Here we look for a crystal among 12 films with (001) faces that contain silicon with a work function of 4.39 eV, within 0.03 eV, calculating the work function with r2SCAN in VASP candidate by candidate. Earlier calculations already give the mean nearest-neighbour distance for every candidate, as listed here.

\begin{tabular}{lrrr}
\hline
candidate & crystal structure & film & mean nearest-neighbour distance (Å) \\
\hline
HfMo2Si6(001) & C222 & 19.5 Å & 2.53 \\
NbIrSi(001) & Pnma & 10.9 Å & 2.48 \\
TiNbSi4(001) & C2/m & 7.2 Å & 2.46 \\
FeSi(001) & P2\_13 & 6.6 Å & 2.31 \\
HfSi(001) & Pnma & 5.2 Å & 2.54 \\
TiIrSi2(001) & P2\_1/m & 6.0 Å & 2.39 \\
NiRuSiGe(001) & P2\_1 & 13.9 Å & 2.37 \\
CoSi(001) & P2\_13 & 11.0 Å & 2.29 \\
CoPtSi2(001) & P2\_1 & 9.4 Å & 2.33 \\
W2MoSi6(001) & C222 & 13.2 Å & 2.50 \\
Ta2NbSi6(001) & C222 & 13.1 Å & 2.58 \\
PtSi(001) & Pnma & 8.9 Å & 2.40 \\
\hline
\end{tabular}

Among films with (001) faces that contain silicon, a larger mean nearest-neighbour distance has mostly gone with a smaller work function in earlier results. That is a useful guide for picking the next candidate. First up is W2MoSi6(001), with a result of 4.20 eV. That is below the target. Next comes NbIrSi(001), with a smaller mean nearest-neighbour distance of 2.48 Å, and it gives 4.29 eV. A linear estimate based on the last two results gives a mean nearest-neighbour distance of about 2.46 Å. Since TiNbSi4(001) is nearest among those left, at 2.46 Å, it is calculated next and gives 4.41 eV. That matches 4.39 eV within the tolerance, so this crystal is the one sought, found after three runs.